**A search of point defects in crystals that contain molybdenum for a specified change in volume per atom**

Which of 11 point defects in crystals that contain molybdenum has a change in volume per atom of −3.9 %, within 0.1 %? We calculated the change in volume per atom with PBE+D3(BJ) in GPAW, one candidate at a time.

For each candidate, the distance to the site's neighbours is already available from earlier calculations and is given in the table below.

\begin{tabular}{lrrr}
\hline
candidate & crystal structure & defect & mean distance to neighbours (Å) \\
\hline
ZrMoS4 & P-6m2 & Bi-doped, cell of 24 atoms & 2.8929 \\
Nb2Mo2Se3S5 & P3m1 & 16.7\% Sb & 2.9952 \\
MoTeS & P6\_3mc & 25\% N & 2.0432 \\
W3MoSe4S4 & P-6m2 & 25\% P & 2.4170 \\
MoS2 & P6\_3/mmc & Cl-doped, +1.5\% biaxial strain in the (0001) plane, cell of 24 atoms & 2.5177 \\
Mo4Se3S5 & Pm & 20\% Cl & 2.5277 \\
TaMoS4 & P-6m2 & 25\% As & 2.7819 \\
TiMoS4 & P-6m2 & Al-doped, cell of 24 atoms & 2.4220 \\
WMo3S8 & P-6m2 & Sb-doped, cell of 48 atoms & 2.5132 \\
W2Mo2Se5S3 & P3m1 & Fe-doped, cell of 36 atoms & 2.3760 \\
Mo4TeSe5S2 & P3m1 & 6.67\% Cl & 2.5016 \\
\hline
\end{tabular}

Earlier results for point defects in crystals that contain molybdenum show that those with a larger distance to the site's neighbours mostly have a larger change in volume per atom. This trend was used to guide the choice among the candidates. The search started with Fe-doped W2Mo2Se5S3, whose change in volume per atom comes out as −0.5 %. As the result exceeds the target, we turned to a crystal with a smaller distance to the site's neighbours, namely MoTeS with 25% N (2.0432 Å), which yields −3.9 %. The result lies within the tolerance, and this crystal is therefore the one sought.